For Ta3Al5 (Pmmm), we search for the shear strain between [010] and [100] at which the mean nearest-neighbour distance equals 2.739 Å within 0.002 Å. All runs use PBE in GPAW 26.7.0. The set of possible settings consists of 0, +1.8, +3.6 and +5.4 % and nothing in between.

We begin with 0 %. The result is 2.775 Å. The run at the extreme setting returns a value above the target. This leaves settings on one side only, and the next candidate there is +3.6 %. It yields 2.755 Å. The linear estimate from the last two runs points to about +6.5 %. We run at +5.4 %, the closest available setting, and obtain 2.740 Å. This meets the target: at +5.4 %, the value is 2.740 Å, close enough to 2.739 Å after three runs.